Among 10 crystals that contain gallium, a crystal with an effective electron mass of 0.091 mₑ, within 0.010 mₑ, is sought. Candidates are calculated one after the other with PBEsol in VASP.

The following table lists the band gap of the candidates, taken from earlier calculations.

```
candidate    structure  band gap (eV)
Al4Ga4AsP7        P3m1          1.062
BaAlGaCl2O3      P-62c          3.170
GaAlP2          Pmc2_1          1.317
NaGaSnS4           I-4          2.422
Ga3InO6             R3          2.097
Al2Ga5As4P3        R3m          1.014
MgGa4CdO8        F-43m          2.288
AlGa5As3P3          Cm          1.035
BaZrGa2O6       P4/mmm          1.565
Ga5InN6           P31m          1.369
```

Earlier results for crystals that contain gallium show that those with a larger band gap mostly have a larger effective electron mass. This trend is used to guide the choice of candidates.

A first calculation was made for Al4Ga4AsP7, giving 0.314 mₑ. That is too high, so the next candidate should have a smaller band gap: Al2Ga5As4P3, with a band gap of 1.014 eV. It gives 0.090 mₑ. This is the crystal that was looked for, and no further candidates are examined. In total, two runs were required.